**Crystals of space group P-43m that contain tellurium: search by band gap**

We search 12 crystals of space group P-43m that contain tellurium for one with a band gap of 2.34 eV, within 0.08 eV, and calculate each candidate in turn with PBEsol in FLEUR MaX-R8.1.

The table lists the mean atomic mass of each candidate, which is already known.

| candidate | mean atomic mass (u) |
|---|---|
| Hg4TeSe3 | 146 |
| Zn4Te3S | 85 |
| ZnCd3Te4 | 114 |
| Zn4TeSe3 | 78 |
| Na5Li3Te4 | 54 |
| Mg4TeSe3 | 58 |
| NbCu3Te4 | 99 |
| Mg3CdTe4 | 87 |
| Hg4TeS3 | 128 |
| Cd4TeSe3 | 102 |
| CdHg3Te4 | 153 |
| CdSn3Te4 | 122 |

Earlier results for crystals of space group P-43m that contain tellurium suggest a rule of thumb. If the mean atomic mass is higher, the band gap is mostly smaller, and this steers the search.

We begin with NbCu3Te4 and obtain a band gap of 0.88 eV. This is too low, so we move to a crystal with a lower mean atomic mass: Na5Li3Te4, with 54 u. It gives 2.30 eV. The search therefore ends with this crystal as the one we are looking for.